Matching a desired band gap within crystals that contain aluminium

The question is which of 8 crystals that contain aluminium has a band gap of 1.44 eV, within 0.20 eV. Candidates were calculated one after another with HSE06 using VASP. Before the present calculations, all structures had been relaxed using r2SCAN.

The following table gives the known mean atomic mass of every candidate.

| candidate | structure | mean atomic mass (u) |
|---|---|---|
| Al3In5P8 | C2/m | 56.4 |
| ScAlCuAgS4 | I-4 | 46.4 |
| AlGa2InPN3 | Cm | 44.3 |
| Al2AsP | P3m1 | 40.0 |
| AlCoGe | P4/nmm | 52.8 |
| Al2AsP | Pmn2_1 | 40.0 |
| AlGa3O6 | R3 | 33.2 |
| Y2ScAl8InN12 | Cm | 30.1 |

Among crystals that contain aluminium, a higher mean atomic mass has been found in earlier results to go mostly with a smaller band gap, and the choice of candidates was guided accordingly. First, ScAlCuAgS4 was calculated, yielding a band gap of 2.76 eV. Too high a result led to the choice of a crystal with a higher mean atomic mass, namely Al3In5P8 (56.4 u), which yielded 0.00 eV. According to a linear estimate, a mean atomic mass of about 51.2 u is required. The nearest candidate left is AlCoGe, at 52.8 u, which gave 0.00 eV. A mean atomic mass between 46.4 u and 52.8 u was indicated for the wanted crystal by the results obtained so far and by the rule that guided the search. No remaining candidate has a mean atomic mass within that range, and the search was concluded with no crystal found after three runs. The closest value among the crystals examined was 2.76 eV, for ScAlCuAgS4.